Screening films that contain germanium by their ionisation energy

The task is to pick, from 14 films that contain germanium, one with an ionisation energy of 7.76 eV, allowing 0.10 eV either way. The ionisation energy of each candidate is calculated with PBE in Quantum ESPRESSO, one at a time. The table below lists the band gap for each candidate, taken from earlier calculations.

| candidate | crystal structure | film | band gap (eV) |
|---|---|---|---|
| In2Ge2O7(110) | C2/m | 10.6 Å | 1.5 |
| HgGeAsN(11-20) | P3m1 | 7.7 Å | 0.9 |
| Ga2Ge2O7(001) | C2/c | 4.6 Å | 2.7 |
| Ge2Sb2Te5(010) | Cm | 6.1 Å | 0.7 |
| GeSnO4(001) | P2_1/c | 10.3 Å | 1.0 |
| SiGe5(100) | I-4m2 | 6.1 Å, H-capped | 1.3 |
| SiGeO4(001) | P2_1 | 21.4 Å | 2.6 |
| Si3GeSn2(11-20) | P3m1 | 4.2 Å, H-capped | 1.9 |
| KNaGeF6(110) | F-43m | 11.7 Å | 5.3 |
| MgGeN2(100) | Pna2_1 | 11.1 Å | 1.3 |
| SiGeSn2(110) | C2/m | 12.2 Å, H-capped | 0.8 |
| Ge4Se5S3(100) | C2 | 10.2 Å | 1.3 |
| TiGeO4(100) | Cmmm | 6.5 Å | 2.5 |
| GeSnN2(010) | Ima2 | 7.8 Å | 1.2 |

To choose among the candidates, we relied on a trend seen in earlier results for films that contain germanium: a larger band gap mostly goes with a higher ionisation energy.

We start with In2Ge2O7(110). Its ionisation energy is 7.39 eV.

The result is below the target. Following the rule of thumb, we turn to a larger band gap and try TiGeO4(100) (2.5 eV), which gives 7.78 eV.

That matches the target of 7.76 eV, and so this crystal is the one sought. The search took two runs in total.